For Cd2SeS (P-4m2), the density depends on the biaxial strain in the (110) plane. Using MACE-MPA-0 in MACE, we search for the biaxial strain in the (110) plane that gives 4.966 g/cm³, within 0.009 g/cm³. Consider only -1.5, 0, +1.5 and +3 %, since runs at any other setting are not possible here.

At 0 %, the calculation yields 4.943 g/cm³. With the value too low, the next setting is chosen on the side indicated by the fact that stretching a crystal usually lowers its density. This is −1.5 %, and the result is 4.987 g/cm³. Result. Between −1.5 % and 0 % there is no further setting, and the target 4.966 g/cm³ lies between their results. Neither is within the tolerance. The best available choice is −1.5 %, which gives 4.987 g/cm³. Interpolating linearly, the target corresponds to about −0.8 %.